Search over the pressure for a target lattice parameter c of LuVO4 (I4_1/amd)

Calculations with LDA in GPAW are used to find the pressure at which LuVO4 (I4_1/amd) has a lattice parameter c of 6.076 Å, to within 0.004 Å. No settings other than 0, 3, 6 and 9 GPa were considered in the runs.

The first calculation, at 0 GPa, results in 6.103 Å. So far the value is too high. 6 GPa is tried next, since pressure usually shortens the lattice parameters. It gives 6.049 Å. The target is estimated at about 3.0 GPa by a straight line through the last two points. A run at 3 GPa, the nearest available setting, gives 6.075 Å. The target is thus met within the tolerance after three runs.